I tried to determine the pressure at which Si (P6_3/mmc) reaches a density of 2.384 g/cm³, allowing a deviation of 0.009 g/cm³. All runs were done with PBEsol in Quantum ESPRESSO. Runs were possible only at 0, 2, 4 and 8 GPa, so I had to choose from these values.

I began with a run at 0 GPa, which gave 2.330 g/cm³.

The value so far was too low. Since pressure raises the density, I moved to 2 GPa, which gave 2.378 g/cm³. That is close enough to the target of 2.384 g/cm³, and the search ended after two runs.